To determine which of 9 crystals of space group Pbca has a formation energy of -1.75 eV/atom (tolerance 0.07 eV/atom), successive PBEsol calculations were performed in VASP, one candidate at a time. The table below gives the mean nearest-neighbour distance of every candidate as known from previous calculations.

| candidate | mean nearest-neighbour distance (Å) |
|---|---|
| NiP | 2.22 |
| TiO2 | 1.88 |
| CdAs | 2.54 |
| SnO2 | 2.05 |
| GeO2 | 1.88 |
| ZnBi | 2.69 |
| ZnSn | 2.64 |
| CdSb | 2.80 |
| ZnSb | 2.64 |

For crystals of space group Pbca, previous calculations indicate that those with a larger mean nearest-neighbour distance mostly also have a higher formation energy, and the next candidate was chosen on this basis. We began with CdAs, for which the formation energy was calculated to be -0.04 eV/atom. Since the value was too high, SnO2 was calculated next, its mean nearest-neighbour distance of 2.05 Å being smaller. The result was -1.72 eV/atom. This crystal thus satisfies the target of -1.75 eV/atom and concludes the search.